So, for Na2LiS3 (Amm2): which pressure brings its lattice parameter b to 12.51 Å, to within 0.03 Å? We'll work it out with PBE, using VASP. We can only run it at 0, 1.5, 3 and 4.5 GPa, so those are the settings to pick from.

First try: 3 GPa, which gives 12.59 Å. So far the result is too high. The physics helps here: pressure usually shortens the lattice parameters. Following that, we pick 4.5 GPa, which comes out at 12.45 Å. So the search ends without a match. The settings 3 GPa and 4.5 GPa sit next to each other and bracket 12.51 Å, yet both miss the tolerance. The best we have is 4.5 GPa with 12.45 Å, and interpolating linearly puts the target at roughly 3.9 GPa.